Minimum optical phonon frequency of TiO2 (I4_1/amd) as a function of pressure

This search determines the pressure that gives TiO2 (I4_1/amd) a minimum optical phonon frequency of 152.82 cm⁻¹ within 0.20 cm⁻¹. Each run is a PBEsol calculation in VASP. Results can be obtained for 0, 3, 6, 9 and 12 GPa, and for no setting in between or beyond.

The initial run is at 12 GPa. It gives 153.11 cm⁻¹.

The first run used the setting at one end of the range. Its value was too high. Only settings on one side are left, so 6 GPa is next. It gives 151.96 cm⁻¹.

The next run is placed at 9 GPa, between 6 GPa and 12 GPa, whose results enclose the target. It gives 152.71 cm⁻¹.

This is within the tolerance, and the search ends here.